Among 12 crystals that contain selenium, one with a formation energy of -0.6391 eV/atom, within 0.0600 eV/atom, was sought. Each candidate was calculated in turn with r2SCAN in VASP.

Known values of the mean atomic mass for the candidates were as follows:

| candidate | mean atomic mass (u) |
|---|---|
| Zn2SeS (Pmmn) | 60.45 |
| CaCo2Se4 (spinel) | 67.69 |
| Hg7Te5Se2 (Cm) | 157.15 |
| Ca3PbSe4 (Pmmm) | 80.41 |
| Zn3Cd6HgTe8Se2 (C2) | 112.50 |
| Li2MoGeSe6 (R-3) | 65.63 |
| Cd3SnTe2Se2 (Pmmm) | 108.64 |
| SrAg2Se2 (P-3m1) | 92.26 |
| InAuSe2 (P-4m2) | 117.43 |
| LiYSeO (P3m1) | 47.70 |
| Hf2TiNbSe8 (Cmm2) | 94.13 |
| In4TeSe2S (Fmm2) | 97.11 |

Previous results for crystals that contain selenium indicated that the formation energy mostly rose with the mean atomic mass, those with a higher mean atomic mass having a higher formation energy. The search followed this.

For Li2MoGeSe6, the first candidate, the formation energy came out as -0.4391 eV/atom. The value was above the target. A lower mean atomic mass was needed, and Zn2SeS, at 60.45 u, gave -0.5880 eV/atom. This one fell within the tolerance and was taken as the result of the search for -0.6391 eV/atom.